Our task is to find, among 8 crystals of space group Amm2, a crystal with a minimum optical phonon frequency of 57 cm⁻¹, within 3 cm⁻¹. Each candidate gets its own PBEsol calculation in VASP.

Earlier calculations tell us the bulk modulus of all the candidates. Let us write them down.

| candidate | bulk modulus (GPa) |
|---|---|
| TiNb2CN2 | 293.19 |
| Al4Sb3As | 57.08 |
| NiPt5Si3 | 231.54 |
| ZnSiO3 | 109.39 |
| Al4AsP3 | 83.07 |
| Zr2NiPt | 166.78 |
| Si7Sn | 83.16 |
| Mg3ZnTeSe2S | 48.35 |

Earlier results for crystals of space group Amm2 show that those with a higher bulk modulus mostly have a higher minimum optical phonon frequency. We use that to pick which candidate to try.

The first candidate is ZnSiO3, which gives 75 cm⁻¹. That is too high, so we pick a crystal with a lower bulk modulus: Si7Sn, at 83.16 GPa, which gives 56 cm⁻¹. So this is the crystal we are looking for, and we stop after two runs.